### The Debye temperature of crystals with the rock-salt structure and the selection of a candidate

Calculations with LDA in VASP are used, one candidate at a time, to find which of 14 crystals with the rock-salt structure has a Debye temperature of 688.6 K to within 20.0 K.

For all candidates, the known mean atomic mass is given in the following table.

```
candidate  mean atomic mass (u)
NbGe                       82.8
ZnO                        40.7
BaSe                      108.2
SrS                        59.8
CaO                        28.0
BaS                        84.7
PbTe                      167.4
CaTe                       83.8
GeSn                       95.7
BaTe                      132.5
SrSe                       83.3
CaSe                       59.5
MgO                        20.2
ScSe                       62.0
```

Among crystals with the rock-salt structure, a higher mean atomic mass has mostly gone with a lower Debye temperature in earlier results, and the choice of candidates follows this.

First, BaS is calculated, giving a Debye temperature of 259.1 K. Too low a result points to a lower mean atomic mass, and MgO, at 20.2 u, is calculated next, yielding 958.5 K. A straight line through the last two results puts the target at a mean atomic mass of about 45.1 u. Of the candidates left, ZnO comes nearest at 40.7 u, and it gives 512.9 K. The last two results, joined by a straight line, point to a mean atomic mass of about 32.6 u. With 28.0 u, CaO comes closest of the remaining candidates. Its result is 697.0 K. With this result inside the tolerance, the search among crystals ends after four runs.